Adjustment of the volume per atom of SiO2 (P3_121) by variation of pressure

The aim is to find the pressure at which the volume per atom of SiO2 (P3_121) reaches 10.030 Å³, within 0.200 Å³. This is determined by calculations with PBE in VASP 6.6.1. The runs are restricted to the settings 0, 5, 10 and 20 GPa.

Starting at 0 GPa gave 13.430 Å³. Because pressure lowers the volume per atom, a result that is too high indicates on which side the next setting lies. 5 GPa was therefore run, giving 11.927 Å³. From a straight line through the last two points, the target is expected at approximately 11.3 GPa, so the nearest available setting, 10 GPa, was used next, giving 11.056 Å³. A straight line through the last two runs reaches the target at about 15.9 GPa. The nearest available setting, 20 GPa, gave 9.922 Å³. With this result inside the tolerance, the search was concluded after four runs.